## Finding a target electron affinity among films with (110) faces

The aim is to find, among 10 films with (110) faces, one with an electron affinity of 3.3 eV, to within 0.1 eV. Candidates are calculated one after another with PBE+D4, using VASP. The crystal structures were relaxed beforehand with PBEsol, a different method from the one used for these values. Here are the band gaps of all candidates, taken from earlier calculations.

| candidate | crystal structure | film | band gap (eV) |
|---|---|---|---|
| CdSe(110) | zinc blende | 12.9 Å | 1.2 |
| In2AsN(110) | – | 9 Å, N at the surface | 0.2 |
| In2AsP(110) | – | 8 Å, As at the surface | 1.1 |
| Hg2TeSe(110) | Pmc2_1 | 7.7 Å | 0.6 |
| InP(110) | – | 8 Å, P at the surface | 1.3 |
| RbBr(110) | CsCl type | 11.5 Å | 3.7 |
| GaP(110) | – | 10 Å, P at the surface | 0.9 |
| CaSO4(110) | F-43m | 12.0 Å | 4.8 |
| In2SbAs(110) | – | 9 Å, Sb at the surface | 0.6 |
| In2SbP(110) | – | 8 Å, Sb at the surface | 0.5 |

The choice is guided by a trend seen earlier for films with (110) faces. Those with a larger band gap mostly show a smaller electron affinity.

The search begins with CdSe(110), whose electron affinity is 4.5 eV. Too high, so a larger band gap is wanted next. RbBr(110), with 3.7 eV, gives 1.5 eV. The value falls short, so the next choice is InP(110), with a smaller band gap of 1.3 eV. It comes out at 3.9 eV. The runs are finished, with no crystal reaching the target. The search rule and the results collected so far suggest a band gap between 1.3 eV and 3.7 eV. Among the candidates not yet tried, none falls between these two values. The best result came from InP(110), at 3.9 eV.